Which biaxial strain in the (100) plane gives SiO2 (I-4m2) a volume per atom of 21.234 Å³, to within 0.040 Å³? We find out by calculating with PBEsol in VASP. Here the calculations cover -1.5, -0.75, 0, +0.75 and +1.5 % and no other settings.

We start at 0 % and get 21.157 Å³. Right now we are too low. Here the physics helps: stretching a crystal usually gives it more volume. That points us to +1.5 %, which gives 21.539 Å³.

The results at 0 % and +1.5 % lie on either side of the target, so we pick +0.75 % in between and get 21.348 Å³. The target of 21.234 Å³ falls between the results for 0 % and +0.75 %, two neighbouring settings, but neither result lands within the tolerance. The closer one is 0 %, at 21.157 Å³. If we draw a straight line between the two results, it reaches 21.234 Å³ at about +0.30 %.

This table collects the runs described above, in the order we did them.

| strain (%) | volume per atom (Å³) |
|---|---|
| 0 | 21.157 |
| 1.5 | 21.539 |
| 0.75 | 21.348 |